**Screening crystals of space group R3m by maximum zone-centre phonon frequency without LO shift**

We search 8 crystals of space group R3m for one with a maximum zone-centre phonon frequency without LO shift of 704.8 cm⁻¹, within 20.0 cm⁻¹. Each candidate is calculated in turn with PET-MAD-S 1.6 in UPET. The table below lists the bulk modulus of each candidate, taken from earlier calculations.

```
candidate   bulk modulus (GPa)
TiTa3C3                  237.7
MgZn3HgSe5                53.9
Ge2SnN4                  211.6
CuPb4Se4S4                41.2
Zn4CdS5                   70.5
CuAgBr2                   39.1
Al5As2P2N                 86.4
CsKICl                    13.4
```

For crystals of space group R3m, earlier results suggest that the bulk modulus and the maximum zone-centre phonon frequency without LO shift tend to rise together. That helps in choosing which candidate to try.

The first candidate is CuAgBr2, and its maximum zone-centre phonon frequency without LO shift comes out as 171.7 cm⁻¹. That falls short. A crystal with a higher bulk modulus is next, namely Ge2SnN4 at 211.6 GPa, giving 878.3 cm⁻¹. This is too high, so we go to a crystal with a lower bulk modulus: Zn4CdS5, whose bulk modulus is 70.5 GPa. It gives 346.0 cm⁻¹. We need a higher value, so we choose Al5As2P2N with its higher bulk modulus of 86.4 GPa. It gives 713.5 cm⁻¹. This crystal meets the target of 704.8 cm⁻¹, so the search stops after four runs.